For 17 crystals that contain magnesium, LDA calculations in the unnamed plane-wave code determine the transverse speed of sound one crystal at a time until one matches 2.237 km/s within 0.100 km/s.

Earlier calculations supply these values of the mean nearest-neighbour distance for the candidates:

```
candidate             mean nearest-neighbour distance (Å)
Mg2Sn (antifluorite)                                2.885
MgZnIn4O8 (F-43m)                                   2.045
MgZnO2 (P3m1)                                       1.946
Mg2Si (antifluorite)                                2.711
MgSiO3 (R-3)                                        1.800
Mg2SiGeAs4 (I-4)                                    2.410
MgZnAl4O8 (F-43m)                                   1.903
Mg6TeSe3S2 (P3m1)                                   2.501
MgSnO3 (R-3)                                        2.024
MgO (wurtzite)                                      1.951
Mg2HgSeS2 (Cm)                                      2.453
Mg5CdTe6 (C2)                                       2.864
MgIn2O4 (spinel)                                    2.052
MgTiO3 (R-3)                                        1.884
MgGeO3 (R-3)                                        1.883
MgTe (zinc blende)                                  2.758
Mg2Ge (antifluorite)                                2.722
```

For crystals that contain magnesium, earlier results link a larger mean nearest-neighbour distance to a lower transverse speed of sound in most cases, and the choice of the next candidate follows this trend. We start with Mg2Ge, whose transverse speed of sound comes out as 3.803 km/s. That is too high, so the next candidate has a larger mean nearest-neighbour distance: Mg5CdTe6, at 2.864 Å. It gives 2.229 km/s. This crystal meets the target, and the search ends.